The task is to find the biaxial strain in the (001) plane for which the band gap of ZnHgI4 (P-4m2) equals 1.559 eV, allowing 0.004 eV. Runs are done with PBE+D3(BJ) in VASP. The available settings are -2.4, -1.2, 0, +1.2 and +2.4 %. No runs are possible between or beyond them.

Starting at 0 % gives 1.540 eV. Result below target, direction not yet known. A further run at +1.2 % gives 1.507 eV. From a linear estimate the target lies at about -0.7 %. The run at -1.2 %, as near as is available, gives 1.560 eV. This is close enough to 1.559 eV, so the search ends here, after three runs.